For HfSiO4 (I4_1/amd), we look for the biaxial strain in the (001) plane that gives a band gap of 5.907 eV, to within 0.010 eV. Each run is an r2SCAN calculation in the unnamed code. The choice is restricted to 0, +1, +2 and +3 %, since these are the only settings at which a run can be made.

Our first calculation is made at 0 %. It gives 5.996 eV. Starting at an end of the range gave a value that was too high. That leaves a single direction to search in, and the next choice is +2 %. It yields 5.806 eV.

The last two points, joined by a straight line, reach the target at about +0.9 %. At +1 %, the nearest setting, the result is 5.904 eV. This result lies within the tolerance, which completes the search.